**A survey of crystals that contain tantalum for a prescribed mean nearest-neighbour distance**

The search covers 14 crystals that contain tantalum, of which one with a mean nearest-neighbour distance of 2.6570 Å, to within 0.0300 Å, is required. Each candidate is calculated individually with SevenNet-l3i5 in SevenNet.

The mean atomic mass of each candidate, already known, is listed in the following table.

\begin{tabular}{lrr}
\hline
candidate & structure & mean atomic mass (u) \\
\hline
TaAsO4 & Pmn2\_1 & 53.3 \\
Sr2TaAlO6 & Fm-3m & 47.9 \\
TiTaSi2Ge2 & F222 & 71.7 \\
TaNb5S4O4 & Pm & 59.8 \\
TaWMoP3 & P-6m2 & 92.3 \\
Hf2Ta3MnSb2 & Pm & 149.8 \\
Zr2TaVC2N2 & Pm & 58.3 \\
Sc2TaNbO8 & P1 & 41.0 \\
Ta2AgHO6 & R3 & 56.7 \\
Sc2TaNbFe2Ru2 & Pma2 & 84.7 \\
TaAl2Ni & I-4m2 & 73.4 \\
SrCaTa2O6 & Imm2 & 58.6 \\
TaFeGe2O6 & Fm-3m & 47.8 \\
Ti3Ta3Al2C4 & P-3m1 & 65.7 \\
\hline
\end{tabular}

In earlier results for crystals that contain tantalum, the mean atomic mass and the mean nearest-neighbour distance mostly rise together, those with a higher mean atomic mass having a larger mean nearest-neighbour distance. This serves as a guide to the choice.

For TiTaSi2Ge2, the first candidate, the calculation yields 2.6059 Å. The result lies below the target. A candidate with a higher mean atomic mass is therefore selected, namely TaAl2Ni, at 73.4 u, and its calculation yields 2.6686 Å. This crystal is therefore the one sought, and the search ends.